**The mean nearest-neighbour distance of GaInS2 (single layer) as a function of biaxial strain in its plane: locating a target value**

The aim here is to find the biaxial strain in its plane at which the mean nearest-neighbour distance of GaInS2 (single layer) comes to 2.424 Å, within 0.001 Å. Each step is a PBEsol calculation run in GPAW. Calculations are available only at -1, -0.5, 0, +0.5 and +1 %, so the answer has to be one of these settings.

Starting at 0 %, we find 2.433 Å.

-1 % is the next choice: the value is too high, and stretching a crystal usually moves its atoms apart. It yields 2.424 Å. That is close enough to 2.424 Å, and the search stops after two runs.